**Adjusting biaxial strain in the (0001) plane to reach a target volume per atom for SiO2 (P6_222)**

This search looks for the biaxial strain in the (0001) plane at which the volume per atom of SiO2 (P6_222) equals 13.39 Å³ within 0.02 Å³. Each run is a Vashishta calculation in LAMMPS 22 Jul 2025. Only the following settings can be used for a run: -1, -0.5, 0, +0.5 and +1 %.

My first run is at 0 % and gives 13.33 Å³. At this point the result was too low. It is known that stretching a crystal usually gives it more volume, so the next run used +1 % and gave 13.47 Å³. The straight line through the last two results crosses the target at about +0.43 %. At the nearest setting, +0.5 %, I get 13.39 Å³. The search is complete after three runs, as the result falls within the tolerance.